For AlAgO2 (P6_3/mmc), the thickness of a film with (10-10) faces is sought that gives a minimum direct gap of 2.2 eV, with a tolerance of 0.1 eV. All runs use SG4 in VASP. No relaxation was performed at this stage. The structures had already been relaxed with HSE06. The protocol allows calculations at 5, 7.5, 10 and 12.5 Å and at no intermediate or further settings.

An initial run at 10 Å returns 2.0 eV. Too low. To learn which direction raises it, the next run is at 7.5 Å, which gives 2.2 eV. That lies within the tolerance, and no further runs are needed.